Task: among 10 crystals that contain gallium, find one with a minimum direct gap of 1.9 eV ± 0.1 eV. Candidates are calculated one by one with SCAN in VASP 6.6.1. The calculations used structures previously relaxed with PBE.

For every candidate the mean atomic mass is known beforehand. It is given below.

<table>
<tr><th>candidate</th><th>structure</th><th>mean atomic mass (u)</th></tr>
<tr><td>GaAlN2</td><td>Pmc2_1</td><td>31</td></tr>
<tr><td>Ga5AsP4</td><td>Imm2</td><td>55</td></tr>
<tr><td>AlGa3O6</td><td>R3</td><td>33</td></tr>
<tr><td>GaInN2</td><td>R3m</td><td>53</td></tr>
<tr><td>AlGa2As3</td><td>Cm</td><td>65</td></tr>
<tr><td>ScGaN2</td><td>P3m1</td><td>36</td></tr>
<tr><td>AlGaIn2N4</td><td>Cm</td><td>48</td></tr>
<tr><td>Al2GaInP4</td><td>Cm</td><td>45</td></tr>
<tr><td>GaPSe4</td><td>I-4</td><td>69</td></tr>
<tr><td>AlGaO3</td><td>R-3</td><td>29</td></tr>
</table>

Among crystals that contain gallium, earlier results indicate that a higher mean atomic mass mostly goes with a smaller minimum direct gap. The choice of candidates was guided by this.

1. The search begins with AlGaO3, which gives 4.5 eV.
2. Above target, hence a candidate with a higher mean atomic mass: Ga5AsP4 (mean atomic mass 55 u) gives 1.5 eV.
3. From a straight line through the latest two points, a mean atomic mass of about 52 u is expected. GaInN2 (53 u) is calculated next: 0.3 eV.
4. Contrary to expectation, GaInN2 lies further from the target. So the mean atomic mass alone does not decide the outcome, and the search goes on. To raise the value, ScGaN2 is calculated (mean atomic mass 36 u, lower): 2.5 eV.
5. A straight line through the last two results puts the target at a mean atomic mass of about 41 u. Of those left, Al2GaInP4 comes nearest (45 u) and gives 1.9 eV.

The crystal sought is therefore this one. No further candidates were examined.